Goal of this workflow: a minimum optical phonon frequency of 116 cm⁻¹ (within 1 cm⁻¹) for Si3Ge (P-4m2), reached by adjusting the biaxial strain in the (001) plane. Each run is a PBEsol calculation in CP2K. Calculations are possible at -4.5, -3, -1.5 and 0 %, and at no other settings.

The first run, at -4.5 %, gives 109 cm⁻¹. With the first run at the end of the range already too low, every remaining candidate lies on one side. The workflow picks -1.5 % and obtains 115 cm⁻¹. That is close enough to 116 cm⁻¹, and the search ends after two runs.